# Which biaxial strain in the (010) plane gives PdGe (Pnma) the wanted density

Search for PdGe (Pnma): at what biaxial strain in the (010) plane is the density equal to 9.360 g/cm³, within 0.004 g/cm³? Each run is a PBEsol calculation in VASP. Runs are available only at -2, -1, 0, +1 and +2 %.

First run: 0 %, giving 9.389 g/cm³.
The value so far is too high. Since stretching a crystal usually lowers its density, the next setting is +1 %. It gives 9.360 g/cm³.
This meets the target of 9.360 g/cm³. No further runs.